## Screening crystals that contain scandium for a chosen formation energy

Which of 12 crystals that contain scandium has a formation energy of -3.3980 eV/atom, within 0.1000 eV/atom? To answer this, we calculate the formation energy of one candidate after another with PBE in SIESTA.

For each candidate, the volume per atom has already been calculated. The table gives these values.

```
candidate           volume per atom (Å³)
YSc4N5 (I4/mmm)                   12.259
RbScNb2O6 (I-42m)                 12.638
Ba2ScTaO6 (Fm-3m)                 14.314
Sc2GaInSe6 (P-3m1)                26.735
ScInO3 (Cm)                       13.065
YSc2AlO6 (R3)                     11.771
YScIn2N4 (Pmmm)                   13.350
LaScSi2Ge2 (P2)                   21.301
Lu2ScInN4 (I-4m2)                 13.085
ScIn3N4 (P3m1)                    15.978
ScGeSbSe4 (Cmme)                  25.837
ScAl3 (Cu3Au type)                17.400
```

Among crystals that contain scandium, a larger volume per atom has mostly gone together with a higher formation energy in earlier results. We use this tendency to choose among the candidates.

Starting with YSc4N5, we obtain -2.0712 eV/atom. The result exceeds the target. We therefore turn to YSc2AlO6, whose volume per atom is smaller at 11.771 Å³, and obtain -3.3726 eV/atom. This crystal is therefore the one sought, and the search ends here.